# The mean nearest-neighbour distance of Ge (diamond) as the biaxial strain in the (110) plane is varied

At which biaxial strain in the (110) plane does the mean nearest-neighbour distance of Ge (diamond) come to 2.432 Å, within 0.002 Å? We answered this with WC calculations in SIESTA. Only -3, -2, -1 and 0 % are available as settings for the runs.

The first run, at -2 %, gives 2.446 Å. It is known that stretching a crystal usually moves its atoms apart. The result so far was too high, so the next setting was -3 %. This gave 2.431 Å. This is within the tolerance, and the search ends. Interpolated between runs, 2.432 Å is reached at about -2.93 %.